Locating a wanted electron affinity among films with (11-20) faces

I ask which of 13 films with (11-20) faces has an electron affinity of 3.59 eV, within 0.05 eV, and calculate the electron affinity for one candidate at a time with PBE in Quantum ESPRESSO 7.5.

The band gap of each candidate is known from earlier calculations and is listed below.

```
candidate,crystal structure,film,band gap (eV)
Al2PN(11-20),P3m1,7.0 Å,1.5
In2CS(11-20),R3m,3.8 Å,1.0
Ga3SbAs2(11-20),P3m1,6.3 Å,0.3
AlGaAsN(11-20),R3m,5.3 Å,0.6
Si2Ge(11-20),P3m1,"7.9 Å, H-capped",1.3
MgCdSe2(11-20),P3m1,4.3 Å,2.6
Al2Ga3As4P(11-20),R3m,4.0 Å,1.8
CsKBr2(11-20),R-3m,5.0 Å,4.1
AlGa2SbAs2(11-20),P3m1,6.3 Å,0.3
PbAs2O6(11-20),P-31m,10.0 Å,2.8
Zn2BeHg2Te5(11-20),R3m,6.6 Å,1.2
ZnCdSeS(11-20),P3m1,4.1 Å,2.5
GaIn4Sb3As2(11-20),R3m,4.5 Å,1.2
```

In earlier results for films with (11-20) faces, crystals with a larger band gap mostly had a smaller electron affinity. I rely on this when picking the next candidate.

Beginning with AlGaAsN(11-20), I get 4.23 eV.

That is too high, so I turn to a crystal with a larger band gap: Al2PN(11-20), whose band gap is 1.5 eV. It gives 3.79 eV.

Drawing a straight line through the two latest results, I expect the target at a band gap of roughly 1.9 eV. Among those left, Al2Ga3As4P(11-20), at 1.8 eV, is nearest, and I obtain 3.65 eV.

The value exceeds the target. Next comes ZnCdSeS(11-20), with a larger band gap of 2.5 eV, and it gives 3.62 eV.

With 3.62 eV, ZnCdSeS(11-20) meets the target of 3.59 eV. The search took four runs.